**Locating a wanted mean nearest-neighbour distance among crystals that contain gold**

The task in this entry is to find, among 11 crystals that contain gold, one whose mean nearest-neighbour distance is 2.333 Å within 0.030 Å. Each candidate is calculated separately with MACE-MPA-0+D3(BJ) in MACE.

The mean atomic mass of each candidate is already known and is listed below.

```
candidate         mean atomic mass (u)
Li7Au2N3 (R-3m)                  40.38
KLaAu4O8 (I-4)                   78.13
NbAu3Te3Se (R3m)                143.20
NbAu3Se4 (P-43m)                124.96
CsLaAu4O8 (I-4)                  84.84
InAuP2O6 (C2)                    46.97
CsAuBr3 (I4/mmm)                113.92
K3AuO (Pm-3m)                    66.05
AlGaAu2O4 (R-3m)                 69.33
YAuO2 (P6_3/mmc)                 79.47
CsAuO (Cmcm)                    115.29
```

Among crystals that contain gold, a higher mean atomic mass has mostly gone with a larger mean nearest-neighbour distance in earlier results. I let this guide which candidate to try. Beginning with YAuO2, I get 2.092 Å. The result stays under the target, so the next candidate should have a higher mean atomic mass. For CsAuO, with 115.29 u, I get 2.348 Å. So this is the crystal the search was meant to find.